Among 12 crystals of space group Fm-3m that contain tungsten, one with a density of 19.10 g/cm³, within 0.40 g/cm³, is sought. Candidates are calculated one at a time with PET-OMAD-S in UPET. The mean atomic mass of each candidate is already known and is listed below.

```
candidate  mean atomic mass (u)
Mg2CdWTe6                 111.0
Nb3W                      115.6
NaW2O6                     54.1
WPb3O6                     90.1
Sr2CuWO6                   51.9
Ba2ZnWO6                   62.0
NbW3                      161.1
ZnWPb2O6                   76.0
TaW3                      183.1
Ca2ZnWO6                   42.5
RbW3                      159.2
Cd3WS6                     71.3
```

For crystals of space group Fm-3m that contain tungsten, earlier results show that a higher mean atomic mass mostly goes with a higher density, and this guides the choice.

For RbW3, the first candidate, the density comes out as 14.91 g/cm³.

This result is too low, so a crystal with a higher mean atomic mass is taken next: TaW3, with a mean atomic mass of 183.1 u. It gives 18.90 g/cm³.

This crystal is therefore the one sought, found after two runs.